Finding a target minimum direct gap among crystals that contain boron

We look among 11 crystals that contain boron for one with a minimum direct gap of 0.79 eV, within 0.10 eV. The minimum direct gap is calculated with PBEsol in Quantum ESPRESSO 7.5, one candidate after another. Before these calculations, the structures were relaxed with a different method, rev-vdW-DF2. For every candidate we already know the mean atomic mass, as given in the following table.

```
candidate         mean atomic mass (u)
AlB5P2N4 (Cm)                       17
AlBN2 (C2/m)                        16
AlGa2BN4 (P-6m2)                    29
AlB3N4 (P-6m2)                      14
BN (Fmm2)                           12
InB7N8 (Amm2)                       19
AlBN2 (Pmmn)                        16
AlB3N4 (Pmm2)                       14
BN (P-6m2)                          12
BN (P6_3/mmc)                       12
AlBN2 (Pmma)                        16
```

Earlier results for crystals that contain boron show that those with a higher mean atomic mass mostly have a smaller minimum direct gap. We use this to guide the choice among the candidates. For BN (P6_3/mmc), the first candidate, the calculation yields 3.47 eV. The result lies above the target, and we therefore turn to a crystal with a higher mean atomic mass: InB7N8, whose mean atomic mass is 19 u. It gives 0.74 eV. This value lies within the tolerance of the target, so this crystal is the one we were looking for.